I looked for the biaxial strain in the (0001) plane at which the strain normal to the plane of Mo4Te6SeS (P3m1) comes to 0.42 %, within 0.08 %, using rev-vdW-DF2 in VASP 6.6.1. We can only run the calculations at -1.6, -0.8, +0.8 and +1.6 %.

At −1.6 %, the first run gives 0.82 %. The value so far is too high. Since a crystal that is stretched in a plane usually gets thinner across it, the next run was −0.8 %, which gave 0.38 %. This meets the target of 0.42 % within the tolerance, and the search stops after two runs. Between the runs, interpolation gives 0.42 % at about −0.873 %.